# Crystals of four elements with a prescribed bulk modulus

Problem: which of 11 crystals of four elements has a bulk modulus of 70 GPa, within 9 GPa? The bulk modulus is calculated with PET-OMAD-S in UPET, one candidate at a time.

Earlier calculations give the mean nearest-neighbour distance for each candidate, as listed below.

| candidate | structure | mean nearest-neighbour distance (Å) |
|---|---|---|
| HfSiGeN4 | Pm | 1.82 |
| Sc2Al3Ga3N8 | Pm | 1.93 |
| MgHg3Se2S2 | Cm | 2.52 |
| AlB4Sb2As3 | Imm2 | 2.16 |
| HfWMoC3 | P3m1 | 2.19 |
| Zn2GaIn3O8 | R-3m | 2.04 |
| GaIn2AsP2 | Cc | 2.44 |
| ZrTaCN | P4/mmm | 2.24 |
| Be7HgTe2Se6 | Amm2 | 2.27 |
| InTlTeS4 | I-4 | 2.54 |
| Cd4TeSe2S | P3m1 | 2.62 |

In earlier results for crystals of four elements, the mean nearest-neighbour distance and the bulk modulus mostly move in opposite directions: a larger mean nearest-neighbour distance, a lower bulk modulus. This trend guides the search among the candidates.

The first candidate is InTlTeS4. Its bulk modulus comes out at 18 GPa.

The value is below the target. The next candidate, GaIn2AsP2, has a smaller mean nearest-neighbour distance of 2.44 Å and yields 65 GPa.

This crystal meets the target 70 GPa within the tolerance, so it is the one sought. The search ends after two runs.